Runs with PET-OMat-S in UPET determine the pressure at which KSnI2Br (Amm2) has a mean nearest-neighbour distance of 2.957 Å, within 0.006 Å. Runs are possible at 0, 1.5, 3 and 6 GPa only.

The first run, at 0 GPa, gives 3.068 Å.

So far the result is too high, and pressure usually brings the atoms closer together. The next run therefore uses 3 GPa and yields 3.022 Å.

The last two runs, joined by a straight line, point to about 7.2 GPa. The search takes 6 GPa, the nearest available, and obtains 2.956 Å.

This result is close enough to 2.957 Å, and the search ends after three runs.